Target minimum direct gap of MgGeO3 (C2/m): search over biaxial strain in the (001) plane

Which biaxial strain in the (001) plane gives MgGeO3 (C2/m) a minimum direct gap of 2.793 eV, within 0.030 eV? This is determined with PBEsol in GPAW. Calculations can be run at -3, -1.5, 0, +1.5 and +3 % only.

First run at -3 %: 2.978 eV. Run one, at the limit of the range, gave too high a value, which leaves the settings on one side. Of these, 0 % is next and yields 2.664 eV.

A linear estimate through the last two results gives about -1.2 %. Nearest available is -1.5 %: 2.813 eV. The target is met at -1.5 % with 2.813 eV, after three runs.